Goal: find which of 13 crystals of space group I-4m2 has a bulk modulus of 80 GPa, within 7 GPa. We calculate the bulk modulus one candidate at a time with PET-MAD-S 1.6 in UPET 0.3.1. Earlier calculations give the volume per atom for all candidates, collected in this table.

| candidate | volume per atom (Å³) |
|---|---|
| AlGa2As2P | 21.97 |
| Hg3SeS2 | 27.33 |
| KNaPdH4 | 16.14 |
| AlIn2As2N | 21.78 |
| Al2GaAsN2 | 14.05 |
| Ga2InSb3 | 30.90 |
| Ge5Pb | 25.99 |
| Ga3SbAs2 | 24.77 |
| B3PN2 | 7.60 |
| Ga2InB2As5 | 19.77 |
| Ga2InB2N5 | 9.57 |
| AlIn2As3 | 26.44 |
| CaMgHN | 13.25 |

Earlier work on crystals of space group I-4m2 suggests a rule of thumb: where the volume per atom is larger, the bulk modulus is mostly lower. We follow it here.

1. First candidate: Ga2InB2N5, with a bulk modulus of 231 GPa.
2. The last result is above the target, so the search moves to a larger volume per atom. Ga3SbAs2, with 24.77 Å³, gives 58 GPa.
3. The linear estimate points to a volume per atom of about 22.84 Å³. Closest among the rest is AlGa2As2P, with 21.97 Å³. Result: 69 GPa.
4. A straight line through the last two results puts the target at a volume per atom of about 19.17 Å³. Of those left, Ga2InB2As5 (19.77 Å³) is closest, and it gives 82 GPa.

That matches 80 GPa within the tolerance, so this is our crystal.